Screening crystals of three elements for a target minimum direct gap

There are 13 crystals of three elements. We need one with a minimum direct gap of 2.463 eV within 0.200 eV. Each candidate is run separately with RPBE+D3 in GPAW. All geometries come from a prior relaxation with PBE. The table lists the known mean atomic mass of each candidate.

\begin{tabular}{lr}
\hline
candidate & mean atomic mass (u) \\
\hline
SrPbO3 (Cmcm) & 68.6 \\
MgZnO2 (R-3m) & 30.4 \\
Al2GaSb3 (P3m1) & 81.5 \\
LiHF2 (R-3m) & 11.5 \\
AlGa3S6 (Cm) & 42.9 \\
Sb2Te2Se (Cm) & 115.5 \\
KSrBr3 (P4/mbm) & 73.3 \\
SrSb2O6 (P-31m) & 47.5 \\
MgZn5S6 (Cm) & 45.3 \\
AlGa3O6 (Cm) & 33.2 \\
GaInN2 (R3m) & 53.1 \\
Mg2Al2O5 (P-1) & 20.3 \\
AlGa3Se6 (Cm) & 71.0 \\
\hline
\end{tabular}

In earlier results for crystals of three elements, mean atomic mass and minimum direct gap mostly move in opposite directions. A higher mean atomic mass points to a smaller minimum direct gap. The next candidate is picked on that basis. Run 1 is MgZnO2. The minimum direct gap comes out at 2.823 eV. Too high. Next is a crystal with a higher mean atomic mass: AlGa3O6, at 33.2 u. It gives 2.595 eV. That matches the target of 2.463 eV. This is the crystal sought.